We want the biaxial strain in the (001) plane at which the strain normal to the plane of Ga2InB2P5 (I-4m2) comes to 0.764 %, give or take 0.070 %, and we are finding it with PET-OMAD-S in UPET. Runs are only possible at -1, -0.5, +0.5 and +1 %.

We started at +0.5 % and got -0.380 %. Our current value is too low, and a crystal that is stretched in a plane usually gets thinner across it. That tells us which side to search, so the next setting was -1 %, giving 0.733 %. This meets the target of 0.764 % within the tolerance, and the search is finished.